At what biaxial strain in the (100) plane is the minimum direct gap of WMo3Se6S2 (Cm) equal to 1.422 eV, within 0.010 eV? r2SCAN+D3(BJ) calculations in the unnamed code give the answer. Runs are possible only at the following settings: -4.5, -3, -1.5 and 0 %.

First run: -1.5 %, result 1.368 eV. Too low. One point gives no direction, so the next run is at 0 %, with 1.428 eV. The result lies within the tolerance, so no further run is needed.